This search goes through 12 crystals of three elements one at a time, calculating the mean nearest-neighbour distance with GFN1-xTB in tblite, until one reaches 2.542 Å within 0.020 Å. For guidance, the known mean atomic mass of each candidate:

| candidate | structure | mean atomic mass (u) |
|---|---|---|
| Al6As5N | P3m1 | 45.88 |
| B7SbN8 | Imm2 | 19.34 |
| TaSi3Ge4 | Amm2 | 69.47 |
| GaInAs2 | Pmm2 | 83.60 |
| Ti3CN2 | P2_1/m | 30.60 |
| Pt8SeS7 | P1 | 116.50 |
| B5SbP6 | Amm2 | 30.14 |
| SiGe2Sn | Pm | 73.01 |
| Si9Sn2C | P3 | 41.85 |
| Ga3InP4 | Cm | 55.99 |
| W3MoSe8 | Pmm2 | 106.60 |
| AlIn6P7 | R3m | 66.62 |

For crystals of three elements, earlier data show a larger mean nearest-neighbour distance mostly accompanying a higher mean atomic mass. That trend informs which candidate comes next.

Starting with Al6As5N: 2.299 Å. Since that is too low, TaSi3Ge4 is run next for its higher mean atomic mass (69.47 u). It gives 2.437 Å. A straight line through the last two results puts the target at a mean atomic mass of about 87.42 u. Of those left, GaInAs2 (83.60 u) is nearest, and it gives 2.496 Å. Too low. Moving to a higher mean atomic mass, we try W3MoSe8 (106.60 u), which gives 2.526 Å. This crystal is the one sought, and the search ends.